In-plane stress of Ba2LaIrO6 (R-3) as a function of biaxial strain in the (0001) plane

For Ba2LaIrO6 (R-3), the biaxial strain in the (0001) plane is sought at which the in-plane stress equals -2.89 GPa within 0.30 GPa. All runs use PBE in Quantum ESPRESSO. Of all possible settings, only -2.4, -1.2, +1.2 and +2.4 % are covered by calculations.

The first run, at +2.4 %, gives 3.93 GPa. So far the result is too high, and more stretching needs more tensile stress. The search therefore moves to -1.2 %, which gives -1.69 GPa. Drawing a straight line through the two latest results puts the target near -2.0 %. At -2.4 %, the nearest setting, the result is -2.85 GPa. The search is complete after three runs, since the result lies within the tolerance.

Listed in order of execution, the runs are as follows.

| strain (%) | in-plane stress (GPa) |
|---|---|
| 2.4 | 3.93 |
| -1.2 | -1.69 |
| -2.4 | -2.85 |